Out of 9 crystals of space group Pmm2, the search looks for one with a mean nearest-neighbour distance of 2.2062 Å ± 0.0300 Å. Each candidate is calculated in turn with r2SCAN in the unnamed plane-wave code. The mean atomic mass of each candidate is already known and is listed below.

```json
[
  {"candidate": "Zn3Ag3Pb2", "mean atomic mass (u)": 117},
  {"candidate": "Ba2MgInGe2", "mean atomic mass (u)": 93},
  {"candidate": "TaVCN", "mean atomic mass (u)": 64},
  {"candidate": "HfTa2NbN4", "mean atomic mass (u)": 86},
  {"candidate": "PtIrWMo", "mean atomic mass (u)": 167},
  {"candidate": "BaSrZrPbO6", "mean atomic mass (u)": 62},
  {"candidate": "SiSn4C3", "mean atomic mass (u)": 67},
  {"candidate": "ZrTi2VSi4", "mean atomic mass (u)": 44},
  {"candidate": "Ta2NbPO10", "mean atomic mass (u)": 46}
]
```

In earlier results for crystals of space group Pmm2, the mean nearest-neighbour distance was mostly larger when the mean atomic mass was higher. This tendency is used to select among the candidates.

The search starts with Ta2NbPO10, which gives 1.8001 Å. Too low, so the search moves to a higher mean atomic mass. HfTa2NbN4, with 86 u, gives 2.2223 Å. This value lies within the tolerance, which identifies the crystal sought. The search stops after two runs.